Finding the biaxial strain in the (0001) plane that gives Al2GaInO6 (R3) the wanted volume per atom

The task here is to find the biaxial strain in the (0001) plane at which Al2GaInO6 (R3) has a volume per atom of 10.041 Å³, allowing 0.030 Å³ either way. The calculations use PBE in VASP. I can only run the calculation at the following settings: -1, 0, +1 and +2 %.

The first run, at 0 %, gives 10.127 Å³. My result is too high at this point. Since stretching a crystal usually gives it more volume, the next setting should be −1 %. It gives 9.992 Å³. Neither −1 % nor 0 % gives a result within the tolerance, although the target of 10.041 Å³ lies between them and no setting is available in between. The closest is −1 % with 9.992 Å³. Interpolating linearly, I estimate that the target is reached at about −0.6 %.